This search runs through 13 crystals of three elements one at a time, calculating the mean nearest-neighbour distance with optB88-vdW in CP2K, until one gives 1.590 Å within 0.050 Å.

Candidates, with their mean atomic mass as already known:

| candidate | structure | mean atomic mass (u) |
|---|---|---|
| WMoSe6 | P4/mmm | 94.2 |
| CaPbTe2 | P4/mmm | 125.6 |
| Hf2SeS3 | P3m1 | 88.7 |
| AlB7P8 | Pmm2 | 21.9 |
| YPS4 | I-4 | 41.4 |
| ReTeS | P6_3mc | 115.3 |
| LiInSe2 | P-4m2 | 69.9 |
| KBrF4 | I4/mcm | 32.5 |
| Li2CN2 | I4/mmm | 10.8 |
| SnIBr | P3m1 | 108.5 |
| Ba2ZrO4 | I4/mmm | 61.4 |
| ZnCdSe2 | R3m | 83.9 |
| ScGaO3 | R3 | 32.5 |

The choice of the next candidate follows a trend from earlier results for crystals of three elements: where the mean atomic mass is higher, the mean nearest-neighbour distance is mostly larger as well. For CaPbTe2, the first candidate, the mean nearest-neighbour distance is 3.252 Å. Above target, so the next candidate is Li2CN2, with a lower mean atomic mass of 10.8 u. It gives 1.571 Å. The crystal meets the criterion, so no further candidate is needed. Total: two runs.